This report tracks a search: we vary the biaxial strain in the (001) plane for SnO2 (P4_2/mnm) until its minimum direct gap reaches 2.40 eV within 0.02 eV, calculating with GLLB-SC in GPAW 26.7.0. These calculations start from structures that we relax beforehand with PBE. At present the workflow accepts just the settings -2, -1, 0, +1 and +2 %.

The first result is 2.59 eV, at 0 %. This is too high, and one run does not show which way to go, so we make a second run at +2 %. It gives 2.40 eV. That meets the tolerance, and the search for 2.40 eV ends here.